Runs with HSE06 in VASP 6.6.1 determine at which thickness of a film with (110) faces the band gap of RbKAu2 (Heusler) comes to 1.322 eV, within 0.030 eV. Structural relaxation preceded these calculations and was done with PBE. Results can be obtained for 5.8, 8.7, 11.6 and 14.5 Å, but not for intermediate or other settings.

The first run, at 8.7 Å, gives 0.952 eV.

Too low, and the direction is not yet known. A probe at 14.5 Å gives 0.657 eV.

The last step went the wrong way, so 5.8 Å, on the other side, is next. It gives 1.335 eV.

This is within tolerance of the target, 1.322 eV, and the search ends after three runs.